For Si (diamond), the aim is a volume per atom of 21.03 Å³, within 0.05 Å³. The question is what biaxial strain in the (001) plane gets there, and LAK calculations in VASP answer it. Not every setting is open to calculation. Runs can be carried out at -1.2, 0, +1.2 and +2.4 % only.

At 0 %, the starting point, the result is 20.35 Å³.

The result so far is too low, and physics points the way: stretching a crystal usually gives it more volume. Moving accordingly to +2.4 % gives 21.01 Å³.

Close enough: the search is complete.